Determination of the strain along [001] under uniaxial stress at which MnNi3 (P4/mmm) attains a prescribed transverse strain

The following question is considered: at which strain along [001] under uniaxial stress is a transverse strain of 0.282 % obtained for MnNi3 (P4/mmm), within 0.060 %? It is answered by calculations with PBE in VASP. The settings open to calculation are restricted to -1.6, -0.8, +0.8 and +1.6 %.

The starting point is +0.8 %, for which -0.295 % is found. Because the current result is too low and a crystal that is stretched in one direction usually shrinks across it, the search proceeds to -0.8 %. The value found there is 0.310 %. Since this falls within the tolerance, the search is complete, two runs having been made.